## Selection of a crystal by band gap from crystals of space group I-4

The aim is to find, among 15 crystals of space group I-4, one with a band gap of 1.646 eV, within 0.100 eV. Candidates are calculated one after the other with HSE06 in the unnamed plane-wave code. Before these calculations, all structures had been relaxed with r2SCAN.

The candidates and their known mean atomic masses:

| candidate | mean atomic mass (u) |
|---|---|
| AlAgSiS4 | 42 |
| ZrHfTiGeO8 | 43 |
| Cu2GePbS4 | 67 |
| Be2SiSnP4 | 36 |
| LiGaSnS4 | 46 |
| ZnCu2SiS4 | 44 |
| AgSnBO4 | 43 |
| HfGe2SnO8 | 48 |
| ZnCuAgSnSe4 | 84 |
| CdCuAgSnSe4 | 90 |
| MgCdSi2P4 | 40 |
| Ga2CuAuS4 | 66 |
| GaCuHg2S4 | 83 |
| CdCuGe2P4 | 56 |
| HfTiGe2O8 | 42 |

Among crystals of space group I-4, a higher mean atomic mass has mostly gone with a smaller band gap in earlier results. The search uses this as a guide.

The calculation for CdCuAgSnSe4 comes first and yields 0.593 eV. The value is too low. The candidate GaCuHg2S4 has a lower mean atomic mass, 83 u, and its result is 0.979 eV. Fitting a straight line to the last two points places the target near a mean atomic mass of 71 u. Cu2GePbS4, with 67 u, is nearest among those left and yields 1.406 eV. The last two results define a straight line that reaches the target at a mean atomic mass of about 58 u. The next candidate, CdCuGe2P4 (56 u), gives 0.000 eV. The result for CdCuGe2P4 moved away from the target, against the rule of thumb. The mean atomic mass alone does not decide the outcome. The search continues. Since the value is below the target, the search moves to a lower mean atomic mass. Be2SiSnP4, at 36 u, yields 1.633 eV. This matches 1.646 eV within the tolerance. The search ends here.